Among 8 crystals with the half-Heusler structure that contain tin, one with a bulk modulus of 36.4 GPa, within 6.0 GPa, was sought. Candidates were calculated one after another with PBEsol, using VASP. The following table lists the formation energy of every candidate, as obtained in earlier calculations.

| candidate | formation energy (eV/atom) |
|---|---|
| ScPdSn | −0.847 |
| TaIrSn | −0.525 |
| ScAgSn | −0.495 |
| LiMgSn | −0.130 |
| ScCuSn | −0.593 |
| ScAuSn | −0.828 |
| TaCoSn | −0.342 |
| KInSn | −0.076 |

The search was guided by a trend seen earlier for crystals with the half-Heusler structure that contain tin: where the formation energy was higher, the bulk modulus was mostly lower.

The search began with ScAuSn, which gave 101.9 GPa. Too high. The search moved to a higher formation energy and chose TaIrSn, at −0.525 eV/atom, which gave 199.7 GPa. Against expectation, TaIrSn moved the result away from the target, showing that the formation energy did not settle the matter. To bring the value down, KInSn was calculated next, its formation energy being −0.076 eV/atom and thus higher. The result was 25.9 GPa. From the last two results, a straight line gave a formation energy of about −0.103 eV/atom for the target. LiMgSn, at −0.130 eV/atom, was the nearest remaining crystal and gave 36.6 GPa. This crystal matched the target of 36.4 GPa, and the search was ended after four runs.